For In4SbP2N (R3m), the biaxial strain in the (0001) plane giving a volume per atom of 25.621 Å³ within 0.030 Å³ is located by calculations with WC in SIESTA. Runs can be performed at -0.5, 0, +0.5 and +1 %, and at no other setting.

Run 1 is made at 0 % and gives 25.302 Å³. It is known that stretching a crystal usually gives it more volume. As the value was too low, the search moved to +0.5 %, and the result was 25.473 Å³. A straight line through the last two runs reaches the target at about +0.93 %. The nearest available setting is +1 %, which gives 25.641 Å³. This is within the tolerance, and the search was stopped after three runs.